One candidate at a time, PBE calculations in Quantum ESPRESSO 7.5 are used to find which of 12 crystals that contain rubidium reaches an effective electron mass of 0.465 mₑ, to within 0.040 mₑ. The crystal structures had been relaxed beforehand with PBEsol. For reference, the band gap of each candidate, known from previous calculations, is tabulated here.

```
candidate                  band gap (eV)
RbLiSe2 (P6_3/mmc)                 0.959
RbCdF3 (cubic perovskite)          3.149
Rb4TiSe4 (P-43m)                   2.228
RbKAlAgF6 (F-43m)                  3.132
RbIF2 (R-3m)                       2.516
RbKPtCl6 (F-43m)                   1.796
Cs3RbH4 (Pm-3m)                    1.792
RbNaI2O8 (R-3m)                    2.355
Rb5Br2Cl3 (Immm)                   4.570
RbCl (CsCl type)                   5.144
RbYF4 (R-3m)                       7.232
RbLaS2 (R-3m)                      2.619
```

In earlier results for crystals that contain rubidium, the effective electron mass is mostly smaller where the band gap is larger. This was taken as a guide for the search among crystals that contain rubidium.

RbLiSe2 is calculated first: 0.648 mₑ.

To bring the value down, Cs3RbH4 is calculated (band gap 1.792 eV, larger): 0.488 mₑ.

This result meets the target of 0.465 mₑ, so the crystal sought has been found, after two runs.